# Searching crystals that contain calcium for a crystal of given formation energy

Which of 12 crystals that contain calcium has a formation energy of −2.263 eV/atom, within 0.070 eV/atom? The formation energy is computed one candidate at a time with PBEsol in GPAW 26.7.0. Here are the candidates with their mean nearest-neighbour distance, taken from earlier calculations:

| candidate | structure | mean nearest-neighbour distance (Å) |
|---|---|---|
| CaW2O6 | P-31m | 2.0150 |
| CaLiSn | P-6m2 | 2.9561 |
| Ca3TeC | Pm-3m | 2.6849 |
| CaMgO4 | P2_1/c | 1.7134 |
| Ca3Zr3Sn2C2 | P-4m2 | 2.4985 |
| BaCaW2S6 | P4/mmm | 2.5256 |
| Sr2Ca2SiGe | Pmn2_1 | 3.0938 |
| Ca2Ga3Pb3 | P-4m2 | 3.1906 |
| CaRh2Ge2 | I4/mmm | 2.5856 |
| CaAlSi | P-6m2 | 2.6907 |
| CaCS3 | R-3c | 1.9309 |
| CaMgMnO4 | I4mm | 1.9238 |

For crystals that contain calcium, previous calculations show mean nearest-neighbour distance and formation energy mostly rising together: a larger mean nearest-neighbour distance, a higher formation energy. The choice follows from that.

1. Ca2Ga3Pb3 goes first and gives a formation energy of −0.308 eV/atom.
2. Since the value is too high, the next candidate is CaMgMnO4, whose mean nearest-neighbour distance is smaller (1.9238 Å). Result: −2.264 eV/atom.

So this one matches −2.263 eV/atom, and the search ends here.